## Screening crystals of space group P4/mmm for a chosen value of Young's modulus

The task is to find which of 12 crystals of space group P4/mmm has a Young's modulus of 168.15 GPa, within 10.00 GPa. The Young's modulus is calculated for one candidate at a time, with MACE-MPA-0 in MACE.

The following table gives the volume per atom of every candidate, as found in earlier calculations.

| candidate | volume per atom (Å³) |
|---|---|
| TiNbN2 | 10.3 |
| Y3Zn2Ag | 23.4 |
| CrMoC2 | 9.4 |
| MnFeNiPt | 13.2 |
| ScRuBi2O6 | 13.1 |
| RbLaHf2O6 | 14.2 |
| FePdIr6 | 14.3 |
| HfCrCN | 10.4 |
| Ba2TiNbO6 | 13.8 |
| NbSiCN | 10.7 |
| YPtSn2 | 22.3 |
| La2Al8Fe | 19.7 |

Among crystals of space group P4/mmm, a larger volume per atom has mostly gone together with a lower Young's modulus in earlier results. This trend, which we apply only within crystals of space group P4/mmm, guides our choice.

1. The first candidate is Y3Zn2Ag, whose Young's modulus comes out at 81.70 GPa.
2. Since the result is below the target, we turn to a crystal with a smaller volume per atom, namely La2Al8Fe (19.7 Å³). It gives 139.81 GPa.
3. As this falls short, the next choice is FePdIr6, whose volume per atom of 14.3 Å³ is smaller, and its result is 425.27 GPa.

After three runs, the search stops without finding the crystal it was meant to find. The rule behind the search and the values obtained so far place the wanted volume per atom between 14.3 Å³ and 19.7 Å³, but no remaining candidate has a volume per atom in that range. Of the crystals computed, La2Al8Fe came closest, with 139.81 GPa.